Searching aluminium vacancies in crystals that contain antimony for a given defect formation energy

Which of 12 aluminium vacancies in crystals that contain antimony has a defect formation energy of 2.65 eV, within 0.20 eV? Candidates are calculated one at a time, using r2SCAN in VASP.

Earlier calculations supply the outward shift of the neighbours for each candidate. The table below gives them.

| candidate | crystal structure | defect | mean outward shift of neighbours (Å) |
|---|---|---|---|
| AlB3Sb2P2 | Cmm2 | Al vacancy, cell of 31 atoms | −0.24 |
| InAlSb2 | R3m | Al vacancy, cell of 27 atoms | −0.21 |
| AlIn2SbP2 | P-3m1 | Al vacancy, cell of 23 atoms | 0.13 |
| AlGa2SbAs2 | Imm2 | Al vacancy, cell of 29 atoms | −0.29 |
| Al4SbP3 | Cm | Al vacancy (site 4 of 4), cell of 31 atoms | 0.01 |
| Al3In3Sb4As2 | P3m1 | Al vacancy (site 2 of 3), cell of 47 atoms | −0.13 |
| AlBSb2 | R3m | Al vacancy, cell of 27 atoms | −0.32 |
| Al5SbAs3P | Cm | Al vacancy (next to 1 As, 2 P and 1 Sb), cell of 29 atoms | −0.22 |
| Al3SbAs2 | P3m1 | Al vacancy (site 3 of 6), cell of 35 atoms | 0.03 |
| AlInSbP | Pmm2 | Al vacancy, cell of 31 atoms | −0.21 |
| Al3GaSbN3 | – | Al vacancy (site 3 of 3), sheet, cell of 31 atoms | 0.20 |
| Al3Ga2Sb5 | R3m | Al vacancy (site 1 of 3), cell of 29 atoms | −0.26 |

Among aluminium vacancies in crystals that contain antimony, a larger outward shift of the neighbours mostly goes with a higher defect formation energy. Earlier results show this. The choice of candidate follows it.

The Al vacancy in Al3GaSbN3 is calculated first. It gives 7.77 eV. The result exceeds the target. So the search moves to a smaller outward shift of the neighbours, picking the Al vacancy in AlGa2SbAs2 (−0.29 Å). The result is 2.76 eV. This crystal fits the requirement. No further candidates are needed.